# Finding a crystal with a chosen minimum direct gap among crystals of space group I-42m

A minimum direct gap of 1.6 eV, to within 0.2 eV, is sought among 14 crystals of space group I-42m. Each candidate in turn is calculated with PBEsol in SIESTA.

The table below gives the known mean atomic mass of each candidate.

```
candidate   mean atomic mass (u)
Li3PO4                      14.5
Zr2HfSiO8                   43.1
GaAg2BiS4                   77.8
Zn2GaCuS4                   49.0
Li2CdGeTe4                  88.7
Li3NbO4                     22.2
HfAl2PbO6                   53.6
LuScAl2O6                   37.0
Na3NbO8                     24.2
AlGaAg2S4                   55.1
Rb3NbO8                     39.8
Zr3SnO8                     43.4
NiSi3P4                     33.4
Mg2GaCuSe4                  62.2
```

In earlier results for crystals of space group I-42m, a smaller minimum direct gap was mostly found where the mean atomic mass was higher. This relation, limited to crystals of space group I-42m, is used to select candidates. The first candidate is GaAg2BiS4, with a minimum direct gap of 0.9 eV. The result is below the target, which points to a crystal with a lower mean atomic mass. Mg2GaCuSe4, whose mean atomic mass is 62.2 u, gives 1.0 eV. The value is too low. A crystal with a lower mean atomic mass is taken next, AlGaAg2S4 (55.1 u), and gives 1.1 eV. On a straight line through the two latest results, the target corresponds to a mean atomic mass of about 19.6 u. Among the remaining candidates Li3NbO4 is nearest, with 22.2 u. Its value is 5.2 eV. A linear estimate from the last two results places the target at a mean atomic mass of about 51.1 u. The nearest remaining candidate is Zn2GaCuS4, at 49.0 u, which yields 1.5 eV. This crystal matches the target within the tolerance and is the one sought.